This search runs through 10 crystals of four elements one by one. It stops at a mean nearest-neighbour distance of 2.937 Å, within 0.020 Å. All calculations use vdW-DF3-opt1 in Quantum ESPRESSO. The mean atomic mass of all candidates is already at hand:

```
candidate    structure  mean atomic mass (u)
Be2SiSnP4          I-4                  36.1
InCd2CuS4        I-42m                  66.4
BaSrZr2O6        I-42m                  50.3
NiPd2IrSi4          Pm                  72.0
Cu2ZnSnS4          I-4                  54.9
BiSbTeSe2           Cm                 123.3
AlGa3Bi3As        Pmm2                 117.3
Ag2AsPN4           I-4                  47.2
LiAl3Ag2Te6       P31m                  89.1
LaMgNO          P4/mmm                  48.3
```

Among crystals of four elements, a higher mean atomic mass mostly goes with a larger mean nearest-neighbour distance. Earlier results show this. The choice of candidate follows it.

First up: NiPd2IrSi4, with a calculated mean nearest-neighbour distance of 2.376 Å. The result falls short of the target. So the search moves to a higher mean atomic mass, picking BiSbTeSe2 (123.3 u). The result is 2.927 Å. This crystal fits the requirement. No further candidates are needed.